At which biaxial strain in the (111) plane does Sn4Se3S (Pm-3m) attain a volume per atom of 27.8 Å³ (tolerance 0.1 Å³)? This is addressed with PBE calculations performed in VASP. Calculations are available only at the following settings: 0, +1.2, +2.4 and +3.6 %.

An initial run at 0 % gives 27.1 Å³. The result so far is too low. Given that stretching a crystal usually gives it more volume, +1.2 % is chosen next and yields 27.4 Å³. From a straight line through the last two runs, the target lies at about +2.8 %. The run at +2.4 %, the closest available setting, gives 27.7 Å³. This lies within the tolerance, and the search ends.